Among 13 crystals that contain germanium, we seek one with a Debye temperature of 242 K to within 20 K, calculating the Debye temperature with MACE-MPA-0 in MACE for one candidate at a time. Earlier calculations provide the volume per atom for every candidate, as summarised in the following table.

\begin{tabular}{lr}
\hline
candidate & volume per atom (Å³) \\
\hline
Si13Ge (R3m) & 20.6 \\
W2Si3Ge (P4mm) & 13.9 \\
La3Ge2N3O4 (Immm) & 13.1 \\
Mg2Ge2Sb3P (C2) & 29.0 \\
SiGe2SnO8 (Pmmn) & 10.0 \\
Mn2CdReGe2 (Cccm) & 17.4 \\
Si3Ge3N8 (C2) & 10.7 \\
Ti2Pt2SiGe (Pmn2\_1) & 15.4 \\
HfPtGe (half-Heusler) & 19.6 \\
Ge2SiN4 (spinel) & 9.6 \\
Mg2ZnGeO4 (P4/mmm) & 11.0 \\
Ni6Ru2Si3Ge (P3m1) & 11.8 \\
Ni5PtSi4Ge2 (Pm) & 12.6 \\
\hline
\end{tabular}

For crystals that contain germanium, earlier data suggest that the Debye temperature is mostly lower where the volume per atom is larger, which is used to direct the search.

For the first candidate, Ti2Pt2SiGe, the calculated Debye temperature is 371 K. With the value too high, a larger volume per atom is sought, and HfPtGe (19.6 Å³) is selected. It returns 253 K. This crystal thus satisfies the target, and the search ends after two runs in total.